**Finding the biaxial strain in the (100) plane that gives LaClO (P4/nmm) a chosen static permittivity**

This section follows a search for the biaxial strain in the (100) plane at which the static permittivity of LaClO (P4/nmm) equals 20.8 within 0.3, using PBE in VASP. The calculations can only be run at the following settings: 0, +1.5, +3 and +4.5 %.

At 0 %, the starting point, the result is 17.9. Since the first run, made at the end of the range, gave a value that was too low, every setting that could raise it lies on the same side. We take +3 % next and find 20.8. This is within the tolerance of the target, so the search ends here.